The pressure is sought at which NiGe (Pnma) has a density of 8.15 g/cm³ (tolerance 0.07 g/cm³). Runs are done with PBE in the unnamed code. Runs can only be made at the following settings: 0, 3, 7, 15 and 30 GPa.

Run 1 at 0 GPa: 7.94 g/cm³. The result so far is too low, and pressure raises the density. On that basis the search continues with 3 GPa, which returns 8.12 g/cm³. The search ends here, since the result is close enough to the target. Total: two runs.